We look for the biaxial strain in the (001) plane at which LaYAl2O6 (Imm2) has a minimum direct gap of 6.192 eV, within 0.005 eV. The runs use HSE06@PBE in GPAW. The structures used here are those relaxed with PBE. The set of settings for which results can be obtained is limited to 0, +0.5, +1 and +1.5 %.

Starting at 0 % gives 6.085 eV. The first run lies at a limit of the range, and its result is too low. Only one direction is left. The run at +1 % gives 6.159 eV. A line through the last two points meets the target at about +1.45 %. The run at +1.5 %, the nearest setting, yields 6.191 eV. The tolerance is met, so no further run is needed.